We search among 12 crystals of space group P-6m2 that contain nitrogen for a crystal with a formation energy of -0.502 eV/atom, within 0.060 eV/atom. We calculate the formation energy for one candidate at a time with LDA in the unnamed plane-wave code.

For each candidate, the volume per atom is known from earlier calculations, as the following table shows.

```
candidate  volume per atom (Å³)
WMo3N4                      9.7
AlBPN                      14.0
B2AsN                      12.8
AlBAsN                     14.8
BN                          8.7
HfWN2                      10.6
AlBSbN                     16.1
Ga2IN                      20.6
Al2IN                      19.9
In2IN                      26.5
AlB5N6                      9.9
B2PN                       11.8
```

In earlier results for crystals of space group P-6m2 that contain nitrogen, crystals with a larger volume per atom mostly show a higher formation energy. The search relies on this trend.

The first candidate is AlBAsN, whose formation energy comes out at -0.290 eV/atom. The value exceeds the target. We therefore choose AlBPN, whose volume per atom is smaller at 14.0 Å³, and obtain -0.553 eV/atom. The value matches the target of -0.502 eV/atom within the tolerance, so this crystal ends the search after two runs.